PBEsol calculations in VASP are used to find the biaxial strain in the (001) plane at which the effective electron mass of SrHfTa2O8 (Cm) equals 1.12 mₑ to within 0.02 mₑ. Runs are available at -1.5, -0.75, 0, +0.75 and +1.5 % and at no other settings.

The first run, at 0 %, gives 1.02 mₑ. The value lies below the target. One point does not show the direction of change, so we try −1.5 % next and get 0.88 mₑ.

At +0.75 %, the available setting closest to the linear estimate of +1.07 % from the last two runs, the result is 1.09 mₑ. The change was in the right direction but too small. Going further, to +1.5 %, gives 1.17 mₑ. The target of 1.12 mₑ is bracketed by the results of the adjacent settings +0.75 % and +1.5 %, and neither result lies within the tolerance. This ends the search without a match. The best available is +0.75 %, with 1.09 mₑ, while a straight line between the two results gives about +1.03 % as the setting that would reach the target.